Out of 12 point defects in crystals that contain silicon, we look for a crystal whose substitution energy comes to 3.551 eV, allowing 0.200 eV. Its substitution energy is computed candidate by candidate with PBEsol in VASP 6.6.1. Before the search begins, it helps to recall the change in volume per atom of each candidate, which earlier calculations have already provided. These values are given in the following table.

```
candidate,crystal structure,defect,change in volume (%)
SiGeO4,I4_1md,"In-doped, cell of 36 atoms",3.496
Si3Ge3N8,C2,"C-doped, cell of 28 atoms",1.151
WSi2,Immm,"Zn-doped, −0.5% biaxial strain in the (100) plane, cell of 27 atoms",0.207
ZrTiSi4,F222,"Hf-doped, cell of 36 atoms",-0.263
SiGeSnN4,Cc,"In-doped, cell of 28 atoms",0.849
NiSi2,fluorite,"Sb-doped, cell of 24 atoms",4.299
WSiC2,P3m1,"N-doped, cell of 36 atoms",-0.702
TiNbSi4,Amm2,"Ta-doped, cell of 30 atoms",0.707
ZrBeSi,P6_3/mmc,"Ge-doped, cell of 24 atoms",0.460
TiSiC2,P3m1,"N-doped, −1.5% biaxial strain in the (0001) plane, cell of 32 atoms",-0.458
CaIn2Si2,Cmm2,"As-doped, cell of 30 atoms",0.967
BaPtSi3,I4mm,"La-doped, cell of 25 atoms",-1.381
```

Since earlier results for point defects in crystals that contain silicon show that a larger change in volume per atom mostly goes with a higher substitution energy, the change in volume per atom of each candidate serves as a guide in choosing which one to try. The search begins with Ge-doped ZrBeSi, which yields 0.231 eV. Being below the target, the result points toward a larger change in volume per atom, so we calculate In-doped SiGeO4 (3.496 %) and find 3.555 eV. This crystal is therefore the one the search was looking for.